The aim was to find, among 9 crystals of space group R-3m, a crystal with an effective hole mass of 0.31 mₑ within 0.03 mₑ. Calculations used GLLB-SC in GPAW, one candidate after another. Structural relaxation had been done with PBEsol before these calculations.

The table below lists the band gap of each candidate from earlier calculations.

<table>
<tr><th>candidate</th><th>band gap (eV)</th></tr>
<tr><td>Zr3Si3N8</td><td>2.6</td></tr>
<tr><td>CdGeN2</td><td>0.8</td></tr>
<tr><td>Sr2PCl</td><td>3.2</td></tr>
<tr><td>GeC</td><td>0.8</td></tr>
<tr><td>BaBeTe2</td><td>1.6</td></tr>
<tr><td>ScAlN2</td><td>2.3</td></tr>
<tr><td>Ca2PCl</td><td>3.1</td></tr>
<tr><td>NaCoO2</td><td>2.5</td></tr>
<tr><td>Mg2PI</td><td>2.6</td></tr>
</table>

For crystals of space group R-3m, earlier results show that the effective hole mass is mostly larger where the band gap is larger. The search made use of this.

1. The first calculation, for Mg2PI, gives 0.44 mₑ.
2. To lower the result, we chose NaCoO2, whose band gap is smaller (2.5 eV). This gives 3.77 mₑ.
3. The result for NaCoO2 runs against the expected trend. So the band gap does not fully determine the outcome. To lower the result, we chose GeC, whose band gap is smaller (0.8 eV). This gives 0.31 mₑ.

Its value matches 0.31 mₑ within the tolerance, so this crystal is the one we looked for.